At which biaxial strain in the (0001) plane does the mean nearest-neighbour distance of HfTa4W2C7 (R3m) come to 2.2132 Å? We accept results within 0.0010 Å. The calculations use PBEsol in VASP. The runs are limited to -1.5, -0.75, 0, +0.75 and +1.5 %.

We begin with a run at 0 %. It gives 2.2069 Å. It is known that stretching a crystal usually moves its atoms apart. The current value is too low, so the next setting was +1.5 %. This run gave 2.2201 Å. We draw a straight line through the last two results. It meets the target at about +0.72 %. So we run at +0.75 %, the closest available setting, and get 2.2137 Å. That is close enough to the target of 2.2132 Å. The search stops here.

Here are all the runs, from first to last.

```json
[
  {"strain (%)": 0, "mean nearest-neighbour distance (Å)": 2.2069},
  {"strain (%)": 1.5, "mean nearest-neighbour distance (Å)": 2.2201},
  {"strain (%)": 0.75, "mean nearest-neighbour distance (Å)": 2.2137}
]
```